Calculations with r2SCAN, run in the unnamed code, are used here to find which of 8 nitrogen interstitials has a defect formation energy of 3.0 eV, within a tolerance of 0.2 eV, testing one candidate at a time.

Earlier calculations already provide the maximum shift of a host atom of each candidate, as listed below.

| candidate | crystal structure | defect | max. shift of a host atom (Å) |
|---|---|---|---|
| PtSb2 | Pa-3 | N interstitial, cell of 25 atoms | 0.599 |
| Nb15In | Pm-3m | N interstitial, cell of 33 atoms | 0.412 |
| BaGa6Ag | P4/mmm | N interstitial, cell of 33 atoms | 0.422 |
| NiSi | P2_13 | N interstitial, cell of 33 atoms | 0.561 |
| CrMoCN | P-6m2 | N interstitial, cell of 33 atoms | 0.502 |
| Ba2ZnAsN | P2_1/m | N interstitial, cell of 31 atoms | 0.595 |
| Pt2SiGe | P2_1/m | N interstitial, cell of 33 atoms | 0.486 |
| AgMo3 | P2/m | N interstitial, cell of 25 atoms | 0.205 |

Previous results for nitrogen interstitials point to a pattern. Those with a larger maximum shift of a host atom tend to have a higher defect formation energy, and this pattern steers the search. We start with the N interstitial in CrMoCN. Its defect formation energy is 3.5 eV. The result is above the target. Turning to a crystal with a smaller maximum shift of a host atom, we pick the N interstitial in BaGa6Ag (0.422 Å) and get 0.3 eV. Following a straight line through the latest pair of results gives a maximum shift of a host atom of about 0.489 Å. At 0.486 Å, the N interstitial in Pt2SiGe is the closest candidate left, and it gives 1.9 eV. After three runs, the search comes up empty. The results point to a maximum shift of a host atom somewhere between 0.486 Å and 0.502 Å for the wanted crystal, but no remaining candidate has one there. The nearest was the N interstitial in CrMoCN, at 3.5 eV.